This page records a search for the pressure at which the minimum direct gap of SrSe (rock salt) comes to 2.809 eV, with a tolerance of 0.008 eV. All runs use PBE in ABINIT. Any answer must be taken from the settings that can actually be run, which are 0, 1, 2 and 4 GPa.

At 0 GPa, the first value obtained is 2.823 eV.

The first run used the setting at one end of the range, and its value came out too high. That leaves only the settings on one side, so 1 GPa is tried next. It gives 2.783 eV. The target of 2.809 eV sits between the values for the adjacent settings 0 GPa and 1 GPa, and neither lies within the tolerance. The search therefore stops with no setting found. The best of the two is 0 GPa, at 2.823 eV, and linear interpolation suggests the target would be reached at about 0.3 GPa.